In this exercise, the minimum direct gap of 8 crystals of space group C2 that contain sulfur is calculated one candidate at a time, using r2SCAN+D3(BJ)-ATM in the unnamed plane-wave code, until one comes within 0.08 eV of 2.56 eV. The following table gives the formation energy for each candidate, as found in earlier calculations.

| candidate | formation energy (eV/atom) |
|---|---|
| In2Au2SeS3 | -0.472 |
| Li2In2SeS3 | -1.155 |
| Bi4S3O3 | -0.796 |
| As4S3O3 | -0.674 |
| In2Cu2SeS3 | -0.653 |
| P4S3O3 | -0.826 |
| In2Ag2SeS3 | -0.594 |
| Li3AlGa2S6 | -1.119 |

To guide the choice, we rely on earlier results for crystals of space group C2 that contain sulfur: where the formation energy is higher, the minimum direct gap is mostly smaller.

1. Our first candidate, Bi4S3O3, gives 1.75 eV.
2. This is too low, so the next candidate should have a lower formation energy: Li3AlGa2S6, with -1.119 eV/atom. It gives 2.31 eV.
3. To bring the value up, we pick a crystal with a lower formation energy: Li2In2SeS3, at -1.155 eV/atom. This gives 2.53 eV.

That matches the target of 2.56 eV within the tolerance, and the search is complete after three runs.